Among 10 crystals of space group Im-3m, we looked for one with a maximum atomic spin moment of 2.8 μB, within 0.2 μB. The maximum atomic spin moment was calculated with PBE+U in VASP, candidate by candidate. Earlier calculations gave the volume per atom of each candidate. The table lists them.

| candidate | volume per atom (Å³) |
|---|---|
| K4CoNi3F12 | 13.6 |
| Gd4MgGa12 | 20.2 |
| Na4Mn3ZnF12 | 14.4 |
| Cr3AsF12 | 15.3 |
| Sr4V3RuO12 | 12.0 |
| Gd6Cd4Ni13 | 17.1 |
| Eu4Rh7Pb6 | 22.5 |
| Ba4Mn3MoO12 | 13.2 |
| Eu3Al2Ni6 | 17.2 |
| Gd4Ga6In6Ni | 21.9 |

Among crystals of space group Im-3m, a larger volume per atom had mostly gone with a larger maximum atomic spin moment in earlier results. We used this to choose.

Eu3Al2Ni6 was calculated first. The maximum atomic spin moment was 6.7 μB. This was too high. We picked Sr4V3RuO12, with a smaller volume per atom of 12.0 Å³. The result was 1.1 μB. We drew a straight line through the last two results. It reached the target at a volume per atom of about 13.6 Å³. The closest remaining candidate was K4CoNi3F12 (13.6 Å³). It gave 2.8 μB. The crystal matched the target. We stopped here.